Candidates: 12 crystals that contain tantalum. Target maximum zone-centre phonon frequency without LO shift: 655 cm⁻¹, within 20 cm⁻¹. Method: PBE in CP2K, one candidate at a time.

Each candidate has a volume per atom from earlier calculations. These are listed below.

| candidate | volume per atom (Å³) |
|---|---|
| TaTe4 (P4/mcc) | 31.093 |
| TaGeSnC (P3m1) | 18.955 |
| Ta2Se5 (Cmmm) | 28.708 |
| YTaC2 (R-3m) | 13.146 |
| TaAs (I4_1md) | 17.608 |
| TaAl3 (I4/mmm) | 15.898 |
| TiTaAl2 (P4/mmm) | 16.390 |
| TaNbMo2 (Pmmm) | 16.934 |
| TaP (I4_1md) | 15.825 |
| Ta2SiGe (Pmm2) | 16.545 |
| Sr2ScTaO6 (C2/m) | 13.392 |
| TaNbBi2 (Imm2) | 23.705 |

Earlier results for crystals that contain tantalum show a trend. Those with a larger volume per atom mostly have a lower maximum zone-centre phonon frequency without LO shift. This guides the choice. The first candidate is Ta2Se5. Its maximum zone-centre phonon frequency without LO shift comes out at 238 cm⁻¹. Too low. TaNbMo2, with a smaller volume per atom of 16.934 Å³, comes next. It yields 247 cm⁻¹. That is too low. The next candidate has a smaller volume per atom: YTaC2, at 13.146 Å³. It gives 664 cm⁻¹. This is the crystal that was looked for. The search took three runs.